Adjusting the biaxial strain in the (0001) plane to obtain a chosen maximum zone-centre phonon frequency without LO shift for YAlO3 (R-3c)

At which biaxial strain in the (0001) plane does the maximum zone-centre phonon frequency without LO shift of YAlO3 (R-3c) come to 721.62 cm⁻¹, within 2.00 cm⁻¹? This question is answered here with SevenNet-0+D3(BJ) calculations in SevenNet. Only the settings 0, +0.75, +1.5 and +2.25 % were available for the runs.

The search begins at 0 %, where the result is 758.22 cm⁻¹. Run one used an end setting and came out too high. That leaves settings on one side only. Next is +1.5 %, which gives 732.82 cm⁻¹.

According to a straight line through the last two points, the target lies at about +2.16 %. The nearest setting that can be used is +2.25 %, which gives 720.93 cm⁻¹. Since this result lies within the tolerance, the search was complete after three runs.